The strain along [110] under uniaxial stress at which the mean nearest-neighbour distance of GaN (zinc blende) reaches 1.9415 Å, within 0.0008 Å, is sought here by calculations with PBEsol in ABINIT. The settings considered here are restricted to -1.6, -0.8, 0, +0.8 and +1.6 %.

A first calculation at 0 % gives 1.9485 Å. It is known that stretching a crystal usually moves its atoms apart. With the current value too high, the calculation was therefore repeated at −0.8 %, which yielded 1.9441 Å. A linear estimate from the last two runs places the target near −1.27 %. The closest setting available is −1.6 %, and it yields 1.9399 Å. Between the neighbouring settings −1.6 % and −0.8 %, the computed values pass the target of 1.9415 Å, but neither is within the tolerance. The smallest deviation is found for −1.6 %, at 1.9399 Å. Interpolating linearly between the two gives an estimate of about −1.30 % for the target.